### The surface energy of ZrSiO4 (I-4m2) as a function of thickness of a film with (100) faces

The task is to find the thickness of a film with (100) faces at which ZrSiO4 (I-4m2) has a surface energy of 0.572 J/m², to within 0.007 J/m². The calculations use PET-OMat-S in UPET. Only the settings 3.7, 5.6, 7.4 and 9.3 Å are available for runs.

Starting at 7.4 Å gives 0.607 J/m². The result exceeds the target. A second run at 3.7 Å is needed to see the trend, and it yields 0.570 J/m². The deviation from the target of 0.572 J/m² is within the tolerance, so no further runs are needed.